Which of these 9 crystals that contain zirconium has a formation energy of -2.7313 eV/atom, within 0.0800 eV/atom? The formation energy is calculated with r2SCAN in GPAW, one candidate at a time.

Here is the mean nearest-neighbour distance for each candidate, taken from earlier calculations.

```
candidate      structure  mean nearest-neighbour distance (Å)
ZrHfTi2Se8          C222                               2.5707
ZrHfTi2Si4Ge4       C222                               2.6299
Zr3HfN4             Cmmm                               2.2686
ZrPbPI               R3m                               2.8020
Zr2TiPtSi4            Pm                               2.5111
ZrHfCN               R3m                               2.2975
Sr2ZrRuO6         P4/mmm                               2.1590
ZrVN2               R-3m                               2.1617
ZrO2            fluorite                               2.1999
```

Since earlier results for crystals that contain zirconium show a larger mean nearest-neighbour distance mostly going with a higher formation energy, the search follows that pattern when choosing candidates.

First up is Zr3HfN4. Its formation energy comes out at -1.9396 eV/atom.

Since that is too high, we pick Sr2ZrRuO6, whose mean nearest-neighbour distance is smaller at 2.1590 Å. Its result is -2.7783 eV/atom.

This is the crystal the search was after, found after two runs.